Among 9 crystals that contain tantalum, I search for an effective electron mass of 2.82 mₑ within 0.04 mₑ, using PBE in SIESTA for one candidate after another. The table gives the band gap of each candidate, taken from earlier calculations.

```
candidate  structure  band gap (eV)
Ba2TaAlO6      Fm-3m          3.541
KNaTaNbO6        R3m          2.063
Na2TaNbO6       P4/m          1.816
Ta3NbN4O4         Cm          1.956
ScTaPb2O6       Pmm2          2.569
Sr2ScTaO6       Pmm2          1.438
LuScTa2O8        I-4          3.790
RbLiTa2O6        R32          2.197
LaTaO4        Cmc2_1          3.310
```

I chose candidates with this in mind: among crystals that contain tantalum, earlier results show that the effective electron mass is mostly larger where the band gap is larger. My first calculation is for RbLiTa2O6 and gives 0.47 mₑ. To bring the value up, I pick LuScTa2O8, with a larger band gap (3.790 eV), and get 2.80 mₑ. So this crystal is the one I was looking for, found after two runs.